# The biaxial strain in the (001) plane at which Ca3PbF8 (Pm-3m) has the wanted static permittivity

I looked for the biaxial strain in the (001) plane at which the static permittivity of Ca3PbF8 (Pm-3m) hits 11.31 (tolerance 0.09), using PBEsol in the unnamed code. Runs are only available at -0.8, 0, +0.8 and +1.6 %.

I started at +1.6 % and got 12.12. The value from the first run, at the edge of the available settings, is too high. That leaves one direction only, and 0 % gives 11.11. Since the target falls between 0 % and +1.6 %, I tried +0.8 % in between and got 11.57. Neither 0 % nor +0.8 % gets within the tolerance of the target, although 11.31 lies between their results and no setting exists between them. 0 % is closest with 11.11, and interpolating between the two gives about +0.35 %.

Full list of runs, in the order in which they were done:

| strain (%) | static relative permittivity |
|---|---|
| 1.6 | 12.12 |
| 0 | 11.11 |
| 0.8 | 11.57 |